Which of the crystals that contain oxygen has the wanted volume per atom

Here is a search problem. Which of these 9 crystals that contain oxygen has a volume per atom of 30.46 Å³ to within 0.20 Å³? We answer it with VASP at the PBEsol level, one candidate after another.

We already know the mean atomic mass of every candidate, as listed below.

```
candidate   structure  mean atomic mass (u)
KNaTaNbO6         R3m                  43.2
Y2Ti2O7         Fd-3m                  35.0
CaCo2O4          Cmcm                  31.7
VAuO3             R-3                  59.2
In6O             R-3m                 100.7
In3Cu5O4         C2/m                  60.5
Ca3ZrTi2O9     P4/mmm                  30.1
TiFeO4          I-4m2                  28.0
ScTaO4         I4_1md                  48.3
```

Among crystals that contain oxygen, a higher mean atomic mass has mostly gone with a larger volume per atom in earlier results, which tells us where to look.

Starting with KNaTaNbO6, we get 12.53 Å³. Since the result is too low, In6O comes next. Its mean atomic mass of 100.7 u is higher. The calculation gives 30.43 Å³. This crystal meets the target, and we have found it after two runs.